Finding the strain along [010] under uniaxial stress that gives Al3InN4 (Cm) a wanted transverse strain

The task in this entry is to find the strain along [010] under uniaxial stress at which the transverse strain of Al3InN4 (Cm) comes to −0.41 %, with a tolerance of 0.04 %. I use PET-OMat-S in UPET. The available settings are limited to -1.5, -0.75, +0.75 and +1.5 %. No other settings can be run.

The first run, at −1.5 %, gives 0.36 %. The value so far is too high. Since a crystal that is stretched in one direction usually shrinks across it, I move to −0.75 %, which gives 0.18 %. A straight line through the last two runs reaches the target at about +1.71 %. The nearest setting available is +1.5 %, which gives −0.38 %. This meets the target of −0.41 % within the tolerance, so no further run is needed.

The following table collects the runs I have described, kept in the order I ran them.

| strain (%) | transverse strain (%) |
|---|---|
| −1.5 | 0.36 |
| −0.75 | 0.18 |
| 1.5 | −0.38 |